Finding the share of V replaced by Cr that gives V3Si (Pm-3n) a chosen density

At which share of V replaced by Cr does the density of V3Si (Pm-3n) reach 6.747 g/cm³, within 0.050 g/cm³? Calculations with r2SCAN in GPAW answer this. Calculations are available only at 0, 16.7, 50, 83.3 and 100 %.

A first run at 50 % yields 6.295 g/cm³. The result lies below the target, and one run cannot tell which way to move. Trying 100 % gives 6.766 g/cm³. The result is within the tolerance, and no further run is needed. Between the runs, exactly 6.747 g/cm³ corresponds to about 98.0 %.